So here's the problem: of 8 films that contain zinc, which one has an electron affinity of 3.5 eV, to within 0.1 eV? We'll compute the electron affinity one candidate at a time, with optB88-vdW in SIESTA. The structures weren't relaxed again. They had been relaxed with PBEsol before.

We can start from what earlier calculations tell us, namely the band gap of each candidate:

| candidate | crystal structure | film | band gap (eV) |
|---|---|---|---|
| ZnSnSb2(110) | I-42d | 4.4 Å | 0.53 |
| MgZnCdP2(11-20) | – | 8 Å, Cd at the surface | 0.41 |
| MgZnPI(11-20) | P3m1 | 6.4 Å | 1.74 |
| ZnSiN2(11-20) | R3m | 4.6 Å | 1.07 |
| BaZnSO(100) | Cmcm | 9.8 Å | 2.26 |
| MgZn2P2(11-20) | – | 8 Å, Zn at the surface | 1.01 |
| MgZnHg3Te5(100) | Imm2 | 4.5 Å | 1.83 |
| Zn4CdTe2Se3(11-20) | R3m | 4.2 Å | 2.65 |

Earlier results for films that contain zinc show that those with a larger band gap mostly have a smaller electron affinity. That gives us a way to choose the next candidate.

1. We start with ZnSiN2(11-20), and its electron affinity comes out at 4.6 eV.
2. Too high. We go to a larger band gap and take BaZnSO(100), whose band gap is 2.26 eV. That gives 2.0 eV.
3. If we draw a straight line through the last two points, the target sits at a band gap near 1.57 eV. The closest remaining candidate is MgZnPI(11-20), at 1.74 eV, which gives 3.5 eV.

This result falls within the tolerance, which makes this crystal the one being looked for.